We search 14 crystals that contain silicon for a minimum direct gap of 4.302 eV, within 0.200 eV, calculating one candidate at a time with r2SCAN in VASP 6.6.1. The crystal structures were relaxed beforehand with PBE.

The following table lists the mean atomic mass of each candidate, which is already available.

```
candidate          mean atomic mass (u)
SiGeO4 (Ima2)                     27.45
Si2CO6 (C2)                       18.24
SiGePb2O8 (Pm)                    53.59
Sc2TiSiO7 (Cm)                    25.26
ZrSiO4 (F-43m)                    30.55
TiSi5N8 (R-3m)                    21.45
SnSiO4 (I-4)                      35.13
Hf2SiGeO8 (Cmm2)                  48.81
Si7Sn (P-43m)                     39.41
Si3Ge (C2/m)                      39.22
HfSiGe2O8 (P-1)                   39.99
Sr2HfSi2O8 (P4bm)                 41.38
ScTaSi2O8 (I-4m2)                 34.17
Y2Si2O7 (C2/m)                    31.45
```

For crystals that contain silicon, earlier results indicate that the minimum direct gap is mostly smaller where the mean atomic mass is higher. The choice of candidates follows this.

The search begins with Si2CO6. Its minimum direct gap is 6.954 eV. The value is too high, so we turn to Y2Si2O7, whose mean atomic mass is higher at 31.45 u. Its result is 5.390 eV. From a straight line through the two latest results, the target corresponds to a mean atomic mass of roughly 40.64 u. Among the remaining crystals, HfSiGe2O8 (39.99 u) is closest. Its result is 2.754 eV. A linear estimate from the last two results places the target near a mean atomic mass of 34.97 u. The closest remaining candidate is SnSiO4, at 35.13 u, with 3.931 eV. A straight line through the last two results puts the target at a mean atomic mass of about 33.60 u. Of the remaining candidates, ScTaSi2O8 comes nearest (34.17 u) and gives 4.262 eV. With a result inside the tolerance, this is the crystal sought, found after five runs.